**Finding the biaxial strain in its plane that gives In4Se3S (single layer) its wanted minimum direct gap**

The aim is to find the biaxial strain in its plane at which In4Se3S (single layer) attains a minimum direct gap of 1.37 eV, to within 0.03 eV. Calculations with PBE in VASP provide the answer. Only the settings 0, +1, +2 and +4 % enter the calculations, so the answer must come from among them.

The search starts at 0 %, where the result is 1.53 eV. With the first run at the edge of the range and its value too high, every remaining candidate lies on one side. The search turns to +2 % and obtains 1.22 eV. The linear estimate from the last two runs points to about +1.0 %. We run the nearest available setting, +1 %, and obtain 1.37 eV. This meets the target of 1.37 eV within the tolerance, so no further runs are needed.